Among 10 crystals of space group C2/m, one with a volume per atom of 13.049 Å³, within 0.500 Å³, was sought. Each candidate was calculated in turn with MACE-MPA-0+D3(BJ) in MACE.

The table below lists the known mean atomic mass of each candidate.

| candidate | mean atomic mass (u) |
|---|---|
| SrCaO4 | 31.9 |
| Cs2SnSe3 | 103.6 |
| W2TeSe3 | 122.0 |
| Sc2Si2O7 | 23.5 |
| ZrHf4Se10 | 106.3 |
| YScIn2N4 | 52.4 |
| Ce3ZrO8 | 53.3 |
| Mg2GeSnO6 | 33.6 |
| Ga2Se2S3 | 56.2 |
| Mg2P2O7 | 20.2 |

Previous results for crystals of space group C2/m indicated that the volume per atom mostly rose with the mean atomic mass, those with a higher mean atomic mass having a larger volume per atom. The search followed this. For Mg2GeSnO6, the first candidate, the volume per atom came out as 10.122 Å³. This was too low, so a crystal with a higher mean atomic mass came next: YScIn2N4, whose mean atomic mass was 52.4 u. It gave 12.709 Å³. YScIn2N4 met the target of 13.049 Å³ with 12.709 Å³, after two runs.